### Target minimum direct gap for Li4VInO6 (Cm): search over biaxial strain in the (001) plane

The aim is to find the biaxial strain in the (001) plane at which the minimum direct gap of Li4VInO6 (Cm) reaches 2.86 eV, within 0.01 eV. This is determined by calculations with LAK in VASP 6.6.1. The calculations used structures previously relaxed with PBEsol. Calculations are available only at the following settings: -1, -0.5, 0, +0.5 and +1 %.

Run 1 is made at +0.5 % and gives 2.95 eV. This is above the target, and a single run does not show which way to go, so a second run is made at -0.5 %. It gives 2.89 eV. From a straight line through the two latest runs, the target lies at about -1.00 %. The nearest setting available is -1 %. It gives 2.86 eV. The deviation from the target is within the tolerance. The search therefore ends.